Finding the strain along [001] under uniaxial stress that gives Co3Rh3W2 (Amm2) a chosen mean nearest-neighbour distance

We seek the strain along [001] under uniaxial stress at which Co3Rh3W2 (Amm2) has a mean nearest-neighbour distance of 2.546 Å, to within 0.001 Å. The answer comes from SevenNet-l3i5 calculations run in SevenNet. No settings other than 0, +1, +2 and +3 % can be run.

At 0 %, the first calculation gives 2.558 Å. The first run used an extreme setting, and its value was too high. Only settings on one side therefore remain. The next run uses +2 %. It gives 2.550 Å. Fitting a straight line through the last two runs suggests about +3.0 %. At +3 %, the nearest available setting, the value is 2.546 Å. With this value the target is reached within the tolerance. The search is complete.